**Screening crystals of space group Pnma by minimum optical phonon frequency**

The search covers 12 crystals of space group Pnma. The goal is a minimum optical phonon frequency within 5.00 cm⁻¹ of 99.86 cm⁻¹, computed with PET-OMAD-S in UPET 0.3.1 for one candidate after another.

From earlier calculations, the candidates have the following mean nearest-neighbour distances:

```
candidate,mean nearest-neighbour distance (Å)
HfSi,2.569
TiNiSi,2.377
TiPtSi,2.461
LaSi,2.804
BaH2,2.633
Sr2Ge,3.171
TiPdSi,2.471
HfRuSi,2.532
LiMgAs,2.640
TiSi,2.466
MoP,2.439
HfWSi,2.572
```

Earlier results for crystals of space group Pnma show that those with a larger mean nearest-neighbour distance mostly have a lower minimum optical phonon frequency. This guides the choice.

We begin with HfSi. Its minimum optical phonon frequency comes out as 109.24 cm⁻¹.

To bring the value down, the next choice has a larger mean nearest-neighbour distance: BaH2, with 2.633 Å, giving 57.64 cm⁻¹.

A straight line through the last two results puts the target at a mean nearest-neighbour distance of about 2.581 Å. Of the remaining candidates, HfWSi comes nearest (2.572 Å) and gives 99.64 cm⁻¹.

This crystal is the one that was looked for, so the search ends after three runs.